At what biaxial strain in the (001) plane does the density of Ti3NbO8 (C2/m) come to 4.67 g/cm³, within 0.01 g/cm³? The runs below, done with PBEsol in Quantum ESPRESSO 7.5, answer this. Keep in mind that we can run it at -2.4, -1.2, 0, +1.2 and +2.4 %, and at no other setting.

I started at 0 %, which gave 4.71 g/cm³. Up to now the value is too high. It is known that stretching a crystal usually lowers its density. Following that, the search moves on to +1.2 %, where the result is 4.67 g/cm³. This result is close enough to 4.67 g/cm³, so no further runs are needed. The search took two runs in total.